Using SevenNet-l3i5 in SevenNet, we searched for the strain along [001] under uniaxial stress giving a uniaxial stress of −0.53 GPa for AlGaInAs3 (Cm), to within 0.05 GPa. Only the settings -1, -0.5, +0.5 and +1 % were accessible to the calculations.

Starting at −0.5 %, we obtained −0.26 GPa.

The value was too high. Since more stretching needs more tensile stress, the next run used −1 %, which gave −0.52 GPa.

This met the target of −0.53 GPa within the tolerance after two runs in total.